# Search for the biaxial strain in the (100) plane that yields a specified band gap in Si3GeO8 (C2/m)

The biaxial strain in the (100) plane at which the band gap of Si3GeO8 (C2/m) reaches 3.66 eV, within 0.03 eV, is determined from calculations with PBEsol in VASP. Runs can be carried out at -1, 0, +1 and +2 % and at no other settings.

The search is started at 0 %, which yields 3.85 eV.

As the value is too high and one run gives no indication of the direction to take, the calculation is repeated at +2 %, yielding 3.48 eV.

A linear estimate from the last two runs places the target at about +1.0 %. The calculation is therefore performed at +1 %, the closest available setting, and yields 3.66 eV.

The result therefore agrees with the target of 3.66 eV within the tolerance, so no further runs were made. In total, three runs were required.